Which of 9 crystals that contain silicon has an effective electron mass of 0.552 mₑ, within 0.020 mₑ? We calculate the effective electron mass one candidate at a time with PBE in VASP. Below, each candidate is given with its band gap from prior calculations.

| candidate | structure | band gap (eV) |
|---|---|---|
| SiGe7Sn2C10 | C2 | 1.422 |
| K2SiO3 | C2/c | 2.716 |
| SnSiO4 | P-3m1 | 1.654 |
| KAgSiF6 | F-43m | 3.257 |
| Si14GeSn | P-42m | 0.331 |
| Zr2TiSiO8 | I-4m2 | 3.505 |
| SiGeSnN4 | P2_1/m | 1.530 |
| Hf4Si2GeSnO16 | P-4m2 | 3.523 |
| Si3As4 | P-43m | 0.412 |

Prior data on crystals that contain silicon link a larger band gap with a larger effective electron mass in most cases. This relation directs the search. The first candidate is SnSiO4, with an effective electron mass of 0.430 mₑ. Too low: the next candidate needs a larger band gap. K2SiO3, at 2.716 eV, yields 0.539 mₑ. This is the crystal sought, and the search ends after two runs.